Among 11 elemental crystals, we look for a longitudinal speed of sound of 7.29 km/s. Anything within 0.20 km/s will do. The longitudinal speed of sound comes from PET-OMAD-S calculations in UPET 0.3.1, done for one candidate after another. Before we start, here is the mean nearest-neighbour distance of each candidate, taken from earlier calculations.

| candidate | mean nearest-neighbour distance (Å) |
|---|---|
| Mn (fcc) | 2.45 |
| Pd (hcp) | 2.72 |
| W (bcc) | 2.73 |
| Si (diamond) | 2.35 |
| C (diamond) | 1.54 |
| Ca (fcc) | 3.85 |
| Ca (I4/mmm) | 3.85 |
| Ge (P4_32_12) | 2.48 |
| Si (Ia-3) | 2.34 |
| Zr (hcp) | 3.15 |
| Pb (fcc) | 3.49 |

Here a rule from elemental crystals helps. As the mean nearest-neighbour distance goes up, the longitudinal speed of sound mostly goes down in these crystals. We choose accordingly.

Candidate one is Pb, with a result of 2.08 km/s.

To bring the value up, the next candidate has a smaller mean nearest-neighbour distance: Ge (2.48 Å). The result is 4.13 km/s.

With the result below the target, the search moved to C, whose mean nearest-neighbour distance is smaller at 1.54 Å, and obtained 17.21 km/s.

A linear estimate from the last two results points to a mean nearest-neighbour distance near 2.25 Å. The closest remaining candidate is Si (Ia-3), with 2.34 Å. Its result is 7.25 km/s.

This crystal meets the target, 7.29 km/s, and we stop after four runs.